Tuning the lattice parameter a of BeS (zinc blende) by share of S replaced by O

For BeS (zinc blende), the question was at which share of S replaced by O its lattice parameter a would equal 4.12 Å, to within 0.05 Å. Runs with PBEsol in the unnamed plane-wave code were made to answer it. The calculations were restricted to the settings 0, 25, 75 and 100 %, and no other values were accessible.

The search began at 100 %, which gave 3.80 Å.

Since the first run was at the limit of the range and gave too low a value, every remaining candidate lay on one side of it. The following run used 75 % and returned 4.09 Å.

This met the target within the tolerance, which concluded the search.